## Progress report: searching crystals of the NiAs type for a chosen net spin moment per atom

Which of the 9 crystals of the NiAs type reaches a net spin moment per atom of 1.05 μB, within 0.03 μB? We answer this by calculating candidates one at a time with PBE in CP2K 2026.2. We did not relax the structures with the same method. They had been relaxed with PBEsol before these calculations.

For each candidate, the density of states near the Fermi level is known from previous calculations, as listed below.

```
candidate  DOS within 0.2 eV of the Fermi level (states/eV per atom)
MnSe                                                           0.590
CrSb                                                           0.505
FeSe                                                           1.005
CrSe                                                           0.645
VSe                                                            0.760
CoPd                                                           0.995
CrAs                                                           0.552
CoCu                                                           0.839
CoPt                                                           0.977
```

Within crystals of the NiAs type, earlier results link a higher density of states near the Fermi level to a smaller net spin moment per atom in most cases. This relation shapes the choice of candidates. Our first calculation was for CrSe. Its net spin moment per atom is 1.78 μB. Since the value is too high, we picked CoPd, which has a higher density of states near the Fermi level of 0.995 states/eV per atom. The result is 1.13 μB. That is too high, so the next candidate should have a higher density of states near the Fermi level. We chose FeSe, whose density of states near the Fermi level is 1.005 states/eV per atom, and it gives 1.04 μB. That matches the target of 1.05 μB within the tolerance, and the search ends after three runs.